Here we search 14 crystals of space group Pmn2_1 for a maximum zone-centre phonon frequency without LO shift of 568 cm⁻¹ within 10 cm⁻¹. We run SevenNet-l3i5 calculations in SevenNet 0.13.0, one candidate after the other.

Before starting, it helps to look at what is already known. The volume per atom of each candidate has been calculated before and is given below.

```
candidate   volume per atom (Å³)
TiCo2NiSi2                  12.0
FeBiCl                      21.7
AlBN2                        8.1
NiPtSiGe                    14.6
ZnNiB                       10.9
TiMoSi2                     14.6
GaAlSb2                     29.9
NiPdGe2                     15.1
Zn2GaAgS4                   21.2
Ir2SiGe                     15.0
ZrNiSi2                     14.6
Pd2SiGe                     15.9
Ni2SiGe                     12.9
Pt2SiGe                     16.2
```

Among crystals of space group Pmn2_1, a larger volume per atom has mostly gone with a lower maximum zone-centre phonon frequency without LO shift in earlier results. This tells us where to look first.

1. We begin with Pd2SiGe, which gives 325 cm⁻¹.
2. That is too low, so we turn to a crystal with a smaller volume per atom: ZnNiB, with 10.9 Å³. It gives 562 cm⁻¹.

So this crystal fits the target within the tolerance, and we stop here.